A target band gap among crystals of three elements

Among 10 crystals of three elements, I looked for one with a band gap of 2.48 eV, within 0.10 eV. I calculated the band gap with PBEsol in GPAW 26.7.0, one candidate at a time. Here are the candidates with their formation energy, as found in earlier calculations:

| candidate | formation energy (eV/atom) |
|---|---|
| ZnIn2Te4 (I-4) | −0.3234 |
| ZnWO4 (F-43m) | −1.9223 |
| MgCu2O3 (Pmmn) | −1.2532 |
| MgMnTe2 (P3m1) | −0.3261 |
| GeSn5N8 (F-43m) | 0.0722 |
| ZrSiO4 (Pmn2_1) | −2.9412 |
| CoPdGe2 (P2_1) | −0.2723 |
| Li2AgPb (F-43m) | −0.2994 |
| LiInTe2 (I4/mcm) | −0.4846 |
| LaNiCu4 (Cmmm) | −0.1808 |

Among crystals of three elements, the earlier calculations mostly pair a higher formation energy with a smaller band gap. I applied this rule only to crystals of three elements when choosing the next candidate. For the first candidate, MgMnTe2, I obtained 0.39 eV. That is too low, so I moved to a crystal with a lower formation energy: MgCu2O3, at −1.2532 eV/atom. It gave 0.00 eV. Against the rule of thumb, MgCu2O3 took the value further from the target. The formation energy evidently does not decide everything, but I continued the search. To bring the value up, I turned to a crystal with a lower formation energy. That was ZrSiO4, at −2.9412 eV/atom, which gave 2.51 eV. With this result within the tolerance, the search is over after three runs, and this is the crystal I was after.